### Selecting from crystals of space group P2/m by density

Which of 9 crystals of space group P2/m has a density of 8.5 g/cm³, within 0.1 g/cm³? We calculate the density one candidate at a time with CHGNet 0.3.0 in the chgnet package.

For each candidate, the mean atomic mass is already known:

| candidate | mean atomic mass (u) |
|---|---|
| MnRhP4 | 47.0 |
| Fe2CoCu | 58.5 |
| HfTiMo2O8 | 45.5 |
| CoCuPd2O4 | 49.9 |
| HfTi3O8 | 37.5 |
| HfV3O8 | 38.3 |
| FeNi | 57.3 |
| Ti6CN5 | 30.8 |
| Zr3SiO8 | 35.8 |

Earlier results on crystals of space group P2/m guide the search. In that group, crystals whose mean atomic mass is higher mostly have a higher density. HfTiMo2O8 comes first. Its density is 6.3 g/cm³. Since the value is too low, we choose Fe2CoCu, with a higher mean atomic mass of 58.5 u, and obtain 8.5 g/cm³. The result satisfies the target 8.5 g/cm³, so the search ends here. It takes two runs.